**Finding the biaxial strain in the (001) plane at which TiH2 (fluorite) reaches a target volume per atom**

The goal is a volume per atom of 7.205 Å³ for TiH2 (fluorite), within 0.007 Å³, by adjusting the biaxial strain in the (001) plane. The runs below were done with PET-MAD-S 1.6 in UPET 0.3.1. Runs can be set up at -1, 0, +1 and +2 %, but not at any setting other than these.

A first run at 0 % comes out at 7.223 Å³.
The value so far is too high. Since stretching a crystal usually gives it more volume, the next setting to try is -1 %, which gives 7.190 Å³.
No setting hits the target. The target of 7.205 Å³ lies between the results for -1 % and 0 %, which are neighbouring settings, but neither result is within tolerance. The closest is -1 %, with 7.190 Å³. A straight line between the two results reaches the target at about -0.5 %.